Aim: find the biaxial strain in the (10-10) plane at which MoP (P6_3/mmc) has a density of 7.196 g/cm³, within 0.020 g/cm³, using PBEsol in VASP. We can run at -1.5, 0, +1.5 and +3 % only.

Starting at 0 % gives 7.447 g/cm³.

Because stretching a crystal usually lowers its density, a value that is too high points to +3 % as the next setting. It gives 7.191 g/cm³. This meets the target of 7.196 g/cm³ within tolerance, and no further runs are needed.